Adjusting the share of In replaced by Ga to obtain a chosen longitudinal speed of sound for InN (zinc blende)

The question addressed by these PBE calculations in VASP is at which share of In replaced by Ga the longitudinal speed of sound of InN (zinc blende) equals 6.6 km/s, within a tolerance of 0.1 km/s. Runs can be performed at 0, 25, 50, 75 and 100 %, and at no settings in between.

The first run, at 100 %, gives 7.2 km/s. The opening run sat at one end of the available settings, and the value it produced was too high. The remaining candidates all lie on one side, so 75 % comes next. Its result is 6.6 km/s. Since this falls within the tolerance, the search is finished.